## The hunt for a set mean nearest-neighbour distance among crystals of space group Pm

The search here runs through 12 crystals of space group Pm, looking for a mean nearest-neighbour distance of 2.302 Å within 0.020 Å. Each candidate is calculated in turn with PBE, using VASP 6.6.1. The mean atomic mass of every candidate is already known and is listed below.

| candidate | mean atomic mass (u) |
|---|---|
| AlIn2BSb4 | 94.3 |
| BaSr3Zr4O12 | 47.9 |
| NbIr2MoO8 | 58.4 |
| Al2Ga3InN6 | 38.5 |
| Co3IrSi4 | 60.2 |
| Co2NiPdSi3Ge | 55.0 |
| Zr2Ti2Si3Ge | 54.4 |
| Ni3OsB4 | 51.2 |
| Sc2BiSbTe4Se2 | 108.9 |
| In4SbAs2N | 93.1 |
| Pd3IrSi4 | 78.0 |
| TaNbMo2As4 | 95.7 |

A useful pattern holds for crystals of space group Pm in earlier results: a higher mean atomic mass mostly comes with a larger mean nearest-neighbour distance.

1. The first candidate is Pd3IrSi4, and its mean nearest-neighbour distance comes out as 2.433 Å.
2. Too high, then. Next is Co3IrSi4, whose mean atomic mass of 60.2 u is lower, and it yields 2.304 Å.

That matches the target of 2.302 Å, so this crystal is the one sought.